Target: a minimum direct gap of 2.790 eV for FeSb2S4 (Pnma), within 0.020 eV. The setting to vary is the biaxial strain in the (001) plane. All runs use PBE0 in VASP 6.6.1. All structures had first been relaxed with r2SCAN. The search is limited to -2.4, -1.2, 0, +1.2 and +2.4 %. Runs cannot be made at any other setting.

At 0 %, the first calculation gives 2.708 eV. That is too low. The direction is not yet known. A second run goes at +1.2 %. It gives 2.627 eV. The last two runs suggest, on a straight line, a setting of about -1.2 %. The nearest available one is -1.2 %. At -1.2 %, the value is 2.799 eV. That is close enough to 2.790 eV. No further runs are needed.